At what strain along [0001] under uniaxial stress does ScAlO3 (R32) attain a mean nearest-neighbour distance of 1.9501 Å, to within 0.0006 Å? Calculations with PBEsol in Quantum ESPRESSO are used to answer this. Calculations are available only at the following settings: -2, -1, 0, +1 and +2 %.

The search begins at 0 %, where the result is 1.9559 Å. The result up to this point is too high. Given that stretching a crystal usually moves its atoms apart, the setting -2 % is examined next. It gives 1.9503 Å. The result lies within the tolerance, so the search is concluded.